Which of 13 crystals that contain carbon has a Young's modulus of 316.8 GPa, within 10.0 GPa? We calculated the Young's modulus with PET-OMat-S in UPET, one candidate at a time. The formation energy of each candidate, known from earlier calculations, is listed in the following table.

| candidate | formation energy (eV/atom) |
|---|---|
| SiC (P6_3mc) | -0.263 |
| Ge7C5 (R3) | 0.539 |
| Ta2MoC3 (I4/mmm) | -0.387 |
| Ta4WC5 (Immm) | -0.452 |
| Si2SnC3 (Cm) | 0.207 |
| Ta2Nb4CN2 (C2) | -0.769 |
| Si3GeC2 (C222_1) | 0.159 |
| NbAl3C4 (Cmmm) | 0.237 |
| ErHfC4 (Pmmm) | 0.278 |
| ZrCrCN (R3m) | -0.723 |
| HfTa2C3 (I4/mmm) | -0.783 |
| Si6PbC (P1) | 0.290 |
| Hf2Nb2CN3 (Pm) | -1.294 |

Earlier results establish a tendency within crystals that contain carbon: those with a higher formation energy mostly have a lower Young's modulus. The candidates were chosen with this in mind.

The search started with ZrCrCN, whose Young's modulus comes out as 337.3 GPa. As the result exceeds the target, we turned to a crystal with a higher formation energy, namely Ta4WC5 (-0.452 eV/atom), which yields 441.0 GPa. Contrary to the rule of thumb, the result for Ta4WC5 moved away from the target, indicating that the formation energy is not the only factor. With the value above the target, the search moved to Si2SnC3, a crystal with a higher formation energy (0.207 eV/atom), which gives 312.4 GPa. This crystal thus satisfies the target of 316.8 GPa within the tolerance and is the one sought.